At which biaxial strain in the (100) plane does the volume per atom of BiI (C2/m) reach 42.5 Å³, within 0.1 Å³? Calculations with r2SCAN+D3(BJ) in VASP are used to find out. Calculations are available only at 0, +1.2, +2.4 and +3.6 %.

Run one is made at 0 % and gives 40.9 Å³. It is established that stretching a crystal usually gives it more volume. With the value so far too low, the search continues at +1.2 %. The result is 41.4 Å³. By a linear estimate from the two most recent runs, the target lies at about +3.8 %. At +3.6 %, the nearest available setting, the result is 42.5 Å³. The search ends here, after three runs. The result is within the tolerance.